## Screening crystals that contain copper for a specified longitudinal speed of sound

Calculations with r2SCAN in VASP are used to find, among 11 crystals that contain copper, one whose longitudinal speed of sound equals 5.470 km/s within 0.090 km/s. One candidate is calculated at a time.

Earlier calculations give the following values of mean nearest-neighbour distance for the candidates.

```
candidate,mean nearest-neighbour distance (Å)
Mg3CuO4 (Pm-3m),2.0962
AlCuTe2 (I-42d),2.5965
Al3CuAs2S2 (P-4m2),2.3573
Al3CuAs2Te2 (P-4m2),2.5064
TiCdCu2Se4 (I-42m),2.4490
Al3CuAs2Se2 (P-4m2),2.4312
In2CuAsTe2 (I-4m2),2.6193
Ga2Cu2TeS3 (C2),2.3378
Cu2HgSiS4 (I-42m),2.2386
Mg2AlCuTe4 (I-42m),2.6663
In4CuAgAs2Te4 (C222),2.6371
```

Among crystals that contain copper, a larger mean nearest-neighbour distance has mostly gone with a lower longitudinal speed of sound in earlier results, and the search uses this as a guide.

1. The first calculation, for Al3CuAs2S2, yields 6.095 km/s.
2. To bring the result down, a crystal with a larger mean nearest-neighbour distance is chosen, namely Al3CuAs2Se2 at 2.4312 Å, and it yields 5.429 km/s.

With this result the target of 5.470 km/s is met within the tolerance, and this crystal is therefore the answer.